Problem: which of 13 crystals with the Heusler structure that contain germanium has a minimum optical phonon frequency of 86.44 cm⁻¹, within 3.00 cm⁻¹? We calculate the minimum optical phonon frequency one candidate at a time, with PET-OMat-S in UPET.

Earlier calculations provide one number per candidate, the mean nearest-neighbour distance. The table shows them.

\begin{tabular}{lr}
\hline
candidate & mean nearest-neighbour distance (Å) \\
\hline
ZnNi2Ge & 2.516 \\
MnCo2Ge & 2.484 \\
NiRuGe2 & 2.614 \\
AuPd2Ge & 2.764 \\
Ni2AgGe & 2.584 \\
Cu2AgGe & 2.669 \\
CdCo2Ge & 2.604 \\
AgPd2Ge & 2.748 \\
Ac2ZnGe & 3.373 \\
MnRh2Ge & 2.629 \\
Co2NiGe & 2.453 \\
AlNi2Ge & 2.515 \\
Ni2RuGe & 2.529 \\
\hline
\end{tabular}

For crystals with the Heusler structure that contain germanium, earlier results link the mean nearest-neighbour distance to the minimum optical phonon frequency. A larger mean nearest-neighbour distance mostly comes with a lower minimum optical phonon frequency. The search follows this trend.

1. The first candidate is MnRh2Ge. Its minimum optical phonon frequency comes out as 148.85 cm⁻¹.
2. The result exceeds the target. The next candidate should have a larger mean nearest-neighbour distance. We take AuPd2Ge, whose mean nearest-neighbour distance is 2.764 Å, and obtain 102.54 cm⁻¹.
3. The last result lies above the target. We pick Ac2ZnGe, since its mean nearest-neighbour distance of 3.373 Å is larger. Its result is 87.98 cm⁻¹.

This is within the tolerance. So this crystal is the one we were looking for.